Which of the crystals of space group Cc has the wanted band gap

Among 9 crystals of space group Cc, we look for a band gap of 1.9 eV within 0.1 eV. Candidates are run one after another, with PBEsol in Quantum ESPRESSO. For each candidate, the formation energy is known from earlier calculations:

```
candidate,formation energy (eV/atom)
TiAl2WSn2,-0.016
Si2Ge3Sn,0.038
Zn4SiS6,-0.722
AlGa2P3,-0.461
ScInO3,-2.528
Zn3CdHgTe5,-0.323
HfSi2N4,-1.271
Zn4GeS6,-0.604
Zn4SnS6,-0.520
```

In crystals of space group Cc, a smaller band gap mostly goes with a higher formation energy, according to earlier results. This guides the search. We calculate Si2Ge3Sn first and get 0.4 eV. Too low. Next is HfSi2N4, whose formation energy is lower, at −1.271 eV/atom. The result is 1.9 eV. This crystal is the one we were looking for.